### Searching films that contain tungsten for a target surface energy

We search among 17 films that contain tungsten for one with a surface energy of 0.682 J/m² within 0.100 J/m², computing one candidate at a time with PBEsol in Quantum ESPRESSO 7.5. We take the mean nearest-neighbour distance of each candidate from earlier calculations and collect it in the table below.

| candidate | crystal structure | film | mean nearest-neighbour distance (Å) |
|---|---|---|---|
| WMoSi4(100) | C2/m | 15.6 Å | 2.56 |
| NiW3(111) | Cu3Au type | 11.2 Å | 2.68 |
| W2Mo3(100) | C2/m | 19.2 Å | 2.64 |
| VWMoSi6(100) | Fmm2 | 9.0 Å | 2.52 |
| WMoN2(100) | Imm2 | 4.3 Å | 2.08 |
| W2MoSi6(001) | Fmmm | 6.8 Å | 2.54 |
| Ta2W2CN3(100) | Imm2 | 5.8 Å | 2.09 |
| NbWC2(110) | P4/mmm | 4.4 Å | 2.09 |
| Ta2WMo2(010) | Fmmm | 6.8 Å | 2.70 |
| WSiGe(100) | I4mm | 6.5 Å | 2.57 |
| WMo(010) | Cmme | 4.4 Å | 2.56 |
| Ta2W3(010) | Fmmm | 4.6 Å | 2.63 |
| Sr2ZnWO6(010) | P2_1/c | 5.6 Å | 1.94 |
| RuWO4(010) | Cmmm | 6.8 Å | 1.94 |
| CaWO4(101) | I4_1/a | 14.2 Å | 1.89 |
| W2Mo(001) | Fmmm | 13.4 Å | 2.67 |
| HfWO4(100) | Pmmm | 7.6 Å | 1.95 |

For films that contain tungsten, earlier results link a larger mean nearest-neighbour distance with a higher surface energy in most cases. The next choice relies on this.

The search opens with RuWO4(010). Its surface energy is 1.222 J/m². The result lies above the target. We move to a smaller mean nearest-neighbour distance and choose CaWO4(101) (1.89 Å), which yields 0.619 J/m². This crystal matches the target of 0.682 J/m², and the search stops after two runs.